Calculations with optB88-vdW, run in CP2K 2026.2, can tell us at which pressure the mean nearest-neighbour distance of TiNbSiGe (Pmmm) comes to 2.626 Å, within a tolerance of 0.002 Å. Only the following settings can be computed: 0, 2.5, 5 and 10 GPa.

At 0 GPa, the starting point, the result is 2.636 Å.
The value so far is too high. Since pressure usually brings the atoms closer together, the next setting to try is 5 GPa, on the side this points to. It gives 2.614 Å.
Following a straight line through the latest two runs leads to roughly 2.3 GPa. At 2.5 GPa, the closest setting, the value is 2.625 Å.
This is close enough to the target of 2.626 Å, so the search stops after three runs.